We looked for a maximum zone-centre phonon frequency without LO shift of 187 cm⁻¹, within 20 cm⁻¹, among 12 crystals of space group Pmm2 that contain selenium. One candidate at a time was calculated with SevenNet-l3i5 in SevenNet.

For all candidates, the mean atomic mass is known in advance, as listed below.

| candidate | mean atomic mass (u) |
|---|---|
| MgHgTeSe | 107.87 |
| Ta2NbPSe10 | 91.11 |
| W3SeO12 | 51.40 |
| ZnHgTeSe | 118.14 |
| Ba2ZrTiSe6 | 88.76 |
| Na2Mg2SiSe | 33.61 |
| Sn8Te3Se3S2 | 102.09 |
| HfNb3Se5O3 | 75.01 |
| BePbSeS | 81.81 |
| Fe4TeSe3 | 73.49 |
| Ta3SbSe10 | 103.88 |
| CdHgTeSe | 129.89 |

The search is guided by a trend seen in earlier results for crystals of space group Pmm2 that contain selenium. In these, a higher mean atomic mass is mostly accompanied by a lower maximum zone-centre phonon frequency without LO shift.

1. The first calculation, for Ta3SbSe10, gave 259 cm⁻¹.
2. The last result exceeded the target. We therefore moved to a higher mean atomic mass and calculated MgHgTeSe (107.87 u), obtaining 246 cm⁻¹.
3. With the result above the target, we turned to ZnHgTeSe, whose mean atomic mass of 118.14 u is higher. It yielded 175 cm⁻¹.

It is therefore the crystal that was looked for. The search required three runs.